Target: a mean nearest-neighbour distance of 1.977 Å for TaNbV2O8 (Imm2), within 0.001 Å. The strain along [010] under uniaxial stress is varied. Runs use PBE in VASP. Runs are available only at -2.4, -1.6, -0.8 and 0 %.

Starting at 0 % gives 1.981 Å.

Current value: too high. It is known that stretching a crystal usually moves its atoms apart. That points to -1.6 %, which gives 1.972 Å.

The last two runs, joined by a straight line, point to about -0.71 %. The closest available setting is -0.8 %, which gives 1.977 Å.

This is within the tolerance. The search ends.